Among 9 crystals of space group I-42d, is there one whose effective electron mass comes to 0.24 mₑ, within 0.02 mₑ? The effective electron mass of each candidate is worked out in turn, using LDA in CP2K. Here are the candidates alongside their minimum direct gap, as found in earlier calculations.

```
candidate  minimum direct gap (eV)
GaInN2                        0.52
Zn2TeSe                       1.20
CdSiAs2                       0.65
CaSiAs2                       1.24
ZnSiAs2                       1.09
AlAgSe2                       1.05
ScInN2                        2.44
InBN2                         2.05
AgGaS2                        0.81
```

Previous results for crystals of space group I-42d suggest a useful rule: where the minimum direct gap is larger, the effective electron mass is mostly larger too. The search makes use of this. Beginning with AgGaS2, we obtain an effective electron mass of 0.12 mₑ. The result falls short, pointing to a crystal with a larger minimum direct gap. We take CaSiAs2, at 1.24 eV, and obtain 0.44 mₑ. A straight line through the last two results puts the target at a minimum direct gap of about 0.97 eV. The nearest of the remaining candidates is AlAgSe2, at 1.05 eV, and it gives 0.12 mₑ. A straight line through the last two points suggests a minimum direct gap near 1.12 eV. Of those left, ZnSiAs2 (1.09 eV) comes closest, and yields 0.34 mₑ. Here the search runs out of candidates. The guiding rule and the figures gathered over four runs suggest that the crystal in question ought to have a minimum direct gap between 1.05 eV and 1.09 eV. None of the untried crystals falls within those bounds, however. The best result remains that of ZnSiAs2, at 0.34 mₑ.